## Control of the strain normal to the plane of Ge8Se7S (Pm) by way of the biaxial strain in the (001) plane

The aim is to find the biaxial strain in the (001) plane at which Ge8Se7S (Pm) has a strain normal to the plane of −1.26 %, to within 0.10 %. Each run uses rev-vdW-DF2 in VASP 6.6.1. No setting other than -3, -1.5, +1.5 and +3 % is available for a run.

At −1.5 %, the starting point, the result is 0.49 %.

The value so far is too high. Since a crystal that is stretched in a plane usually gets thinner across it, the next setting is +1.5 %. It gives −0.56 %.

The last two runs, joined by a straight line, meet the target near +3.5 %. Of the available settings, +3 % is closest. It gives −1.21 %.

This is within the tolerance, and the search ends.